The question is which of 12 crystals that contain tellurium has a minimum direct gap of 1.838 eV, within 0.070 eV. I calculated candidates one at a time using HSE06@PBE in GPAW. The crystal structures were relaxed with PBEsol before these calculations.

The candidates, with their known mean atomic mass:

| candidate | mean atomic mass (u) |
|---|---|
| Ge6Te2Se3S (Pm) | 80.0 |
| ZnBeTeSe (R3m) | 70.2 |
| Mg3TeSeS (P3m1) | 51.9 |
| BaMgCdTeO6 (F-43m) | 49.8 |
| MgZnTe2 (Cm) | 86.2 |
| MgHg2Te3 (I-4m2) | 134.7 |
| RbAuTe (Pmma) | 136.7 |
| Zn4TeSe2S (P3m1) | 72.4 |
| BiSbTe3 (Pnma) | 142.7 |
| ZnTeH4N2 (P2_1) | 28.1 |
| Cd4HgTe5 (I-4) | 128.8 |
| NaSbTeSe (R3m) | 87.8 |

For crystals that contain tellurium, earlier results point to a pattern: a higher mean atomic mass usually comes with a smaller minimum direct gap. That is what I went by here.

1. For ZnTeH4N2, the first one I calculated, the minimum direct gap is 3.237 eV.
2. Too high. I moved to NaSbTeSe, whose mean atomic mass is higher at 87.8 u, and got 1.718 eV.
3. Linear estimate: mean atomic mass of about 83.1 u. Nearest candidate left: Ge6Te2Se3S (80.0 u), result 0.500 eV.
4. Ge6Te2Se3S did not follow the rule of thumb and moved away from the target, so mean atomic mass alone does not decide it. The search goes on. Since the result is below the target, I picked BaMgCdTeO6, with a lower mean atomic mass of 49.8 u. Its result is 1.880 eV.

That is close enough to 1.838 eV, so the search ends with this crystal.